Using PBE in VASP, we look for the pressure that brings the density of states near the Fermi level of Mn (Fmmm) to 1.644 states/eV per atom, with a tolerance of 0.004 states/eV per atom. The available settings are limited to 0, 5, 10, 15 and 20 GPa.

Our first try is at 10 GPa, which gives 1.677 states/eV per atom. Since the value is too high and one run shows no direction, we add a run at 5 GPa. It comes out at 1.655 states/eV per atom. The last step went the right way but not far enough, so we go on to 0 GPa. It gives 1.637 states/eV per atom. Here the search finds no suitable setting. Neighbours 0 GPa and 5 GPa give results on either side of 1.644 states/eV per atom, and both are outside the tolerance. The best we can do is 0 GPa, at 1.637 states/eV per atom. Interpolating in a straight line between the two results, the target would be reached at about 1.9 GPa.